**Selection of crystals that contain sodium by minimum direct gap**

The search seeks, among 9 crystals that contain sodium, one with a minimum direct gap of 2.74 eV to within 0.20 eV, calculating each candidate in turn with r2SCAN in the unnamed code. The formation energy of each candidate, known from earlier calculations, is listed below.

| candidate | structure | formation energy (eV/atom) |
|---|---|---|
| Na2TaAsO6 | R-3 | -2.21 |
| Na2HCl | R-3m | -1.15 |
| BaNa2SiTe4 | I-42m | -1.03 |
| K3NaS2O8 | P-3m1 | -2.04 |
| Na2WO4 | spinel | -2.34 |
| NaLaTi2O6 | Cmmm | -3.31 |
| Na3Bi | Fm-3m | -0.49 |
| Cs3Na2Br5 | I4/mmm | -1.92 |
| KNa2AgO2 | I4mm | -1.11 |

For crystals that contain sodium, earlier results indicate that the minimum direct gap mostly falls as the formation energy rises: a higher formation energy usually means a smaller minimum direct gap. This informs the selection.

The first calculation, of Na2WO4, yields 5.74 eV. The value is too high. BaNa2SiTe4 is calculated next, because its formation energy of -1.03 eV/atom is higher. The result is 1.39 eV. The last two results, joined by a straight line, point to a formation energy near -1.44 eV/atom. Among those left, Na2HCl at -1.15 eV/atom is closest, and it gives 4.70 eV. To lower the result, KNa2AgO2, with a higher formation energy of -1.11 eV/atom, is calculated next: 2.64 eV. The search ends here, as this crystal fulfils the requirement.